### Target ionisation energy of InSb (wurtzite): scan over thickness of a film with (10-10) faces

This search looked for the thickness of a film with (10-10) faces at which InSb (wurtzite) had an ionisation energy of 5.21 eV, within 0.02 eV. All runs used HSE06+D3(BJ) in VASP. All structures used here had first been relaxed with PBEsol. Runs could be carried out only at 4, 8, 12 and 15.9 Å.

At 15.9 Å, the first calculation gave 4.86 eV. The first result, obtained at the end of the available range, was too low. Only one direction was left to search, and 12 Å was tried next. It gave 4.88 eV.

Going further in the same direction, we ran the calculation at 8 Å and obtained 4.93 eV. Since the last step had not gone far enough, the next run was at 4 Å. The result was 5.21 eV. The value fell within the tolerance around the target of 5.21 eV, which ended the search.